Finding the biaxial strain in the (0001) plane that gives MoP (WC type) a chosen volume per atom

Using SIESTA 5.4.2 with revPBE, runs at several values of the biaxial strain in the (0001) plane are made until the volume per atom of MoP (WC type) is within 0.03 Å³ of 14.31 Å³. Runs are available only at the following settings: -3, -2, -1 and 0 %.

Starting at 0 %, the calculation gives 14.72 Å³. At this point the value is too high. We know that stretching a crystal usually gives it more volume. Following that, the next choice is −2 %, and the result is 14.32 Å³. This result is close enough to the target of 14.31 Å³, and the search stops after two runs.